Mean nearest-neighbour distance of PbSe (rock salt) as a function of share of Pb replaced by Mg

This section describes a search for the share of Pb replaced by Mg that brings the mean nearest-neighbour distance of PbSe (rock salt) to 2.836 Å, within 0.020 Å. All runs use PBEsol in VASP. The set of admissible settings is restricted to 0, 25, 50, 75 and 100 %.

An initial calculation at 50 % yields 2.922 Å. As the value is too high and its dependence on the setting is not yet known, the next run is made at 0 %, with the result 3.052 Å.

The straight line through the two latest results crosses the target at about 83 %. Accordingly, the next run is made at 75 %, the closest available setting. It gives 2.838 Å. As this lies within the tolerance, the search terminates here.